At which biaxial strain in the (0001) plane does the mean nearest-neighbour distance of Ru4Si3Ge (R3) reach 2.385 Å, within 0.002 Å? This is answered by calculations with r2SCAN in VASP. Calculations are available only at the following settings: -4.5, -3, -1.5 and 0 %.

Run 1 is made at 0 %. It gives 2.397 Å.

The present result is too high, and stretching a crystal usually moves its atoms apart. This points to -1.5 % as the next setting. There the value comes out at 2.385 Å.

The deviation from the target is now within the tolerance. The search therefore ends after two runs.